# Selecting from crystals that contain magnesium on the basis of band gap

To find which of 12 crystals that contain magnesium reaches a band gap of 5.069 eV within 0.200 eV, calculations with PBE in Quantum ESPRESSO are made candidate by candidate. All structures had first been relaxed with PBEsol. The table below lists the mean atomic mass, already known, for each candidate.

```
candidate   structure  mean atomic mass (u)
MgGeN2            R3m                 31.24
LaMg2Pt9         R-3m                161.94
MgIn2O4        spinel                 45.42
Mg5ZnS6          P31m                 31.61
MgCdC2O6          R-3                 25.67
Mg2ZrHfO6        I4/m                 41.43
RbMg4ScAs4       P2/m                 52.73
MgSiO3            R32                 20.08
MgTi4O8          R-3m                 26.44
La2MgNi2       P4/mbm                 83.90
Mg3ZnO4          C2/m                 25.29
Mg4As2S          P3m1                 39.87
```

The choice is guided by earlier results for crystals that contain magnesium: in these, a higher mean atomic mass mostly comes with a smaller band gap.

To begin with, Mg3ZnO4 is calculated and yields 3.315 eV. Too low a result calls for a lower mean atomic mass, and MgSiO3, with 20.08 u, gives 5.153 eV. Since this is within the tolerance of the target value, this crystal is the one that was looked for, found after two runs.